This page follows a search among 9 crystals that contain calcium for a maximum zone-centre phonon frequency without LO shift of 754.6 cm⁻¹, within 20.0 cm⁻¹. Each candidate gets its own PBE calculation in Quantum ESPRESSO. The following table gives the bulk modulus of the candidates, taken from earlier calculations.

| candidate | bulk modulus (GPa) |
|---|---|
| CaPbO2 (Pmma) | 43.8 |
| CaTi2PbO6 (Pmm2) | 71.7 |
| Sr2CaMoO6 (Fm-3m) | 115.5 |
| CaPbS2 (P4/mmm) | 55.0 |
| Ca3Se2S (P-6m2) | 48.9 |
| SrCaF4 (P4/mmm) | 70.5 |
| RbKCa2F6 (Fm-3m) | 47.8 |
| Ca3GeAs (Pm-3m) | 32.5 |
| Ca2Zn2SeS3 (P3m1) | 46.0 |

We choose candidates using a trend from earlier results for crystals that contain calcium: where the bulk modulus is higher, the maximum zone-centre phonon frequency without LO shift is mostly higher.

1. Our first calculation, for Ca2Zn2SeS3, yields 333.5 cm⁻¹.
2. This is too low, so we move to a crystal with a higher bulk modulus: CaTi2PbO6, with 71.7 GPa. It gives 762.0 cm⁻¹.

The search therefore ends with this crystal as the one we are looking for.